# Matching a wanted maximum zone-centre phonon frequency without LO shift within crystals of space group R3m that contain gold

There are 11 candidates, all crystals of space group R3m that contain gold. The goal is a maximum zone-centre phonon frequency without LO shift of 157.37 cm⁻¹, with a tolerance of 20.00 cm⁻¹. Calculations use SevenNet-l3i5 in SevenNet, one crystal at a time.

Each candidate has a volume per atom from earlier calculations. These are listed below.

```
candidate   volume per atom (Å³)
Li4Mg2GaAu                17.366
AlCdAuO4                  12.804
GaAuSeS                   19.369
CaZrAu2Sn2                24.642
AlAgAu                    17.290
Al2Cd4AuIr                20.464
InAg3Au                   19.219
AlAuHgO4                  13.049
Ag3Au3Sn2                 19.781
InNiAg2Au                 17.677
InAg2AuPd                 18.537
```

For crystals of space group R3m that contain gold, volume per atom and maximum zone-centre phonon frequency without LO shift tend to move in opposite directions. Earlier results show a larger volume per atom mostly paired with a lower maximum zone-centre phonon frequency without LO shift. This steers the choice.

Candidate one is Al2Cd4AuIr. Result: 325.61 cm⁻¹. That is too high. The next candidate has a larger volume per atom: CaZrAu2Sn2, at 24.642 Å³. It gives 174.63 cm⁻¹. This is the crystal sought. The search ends.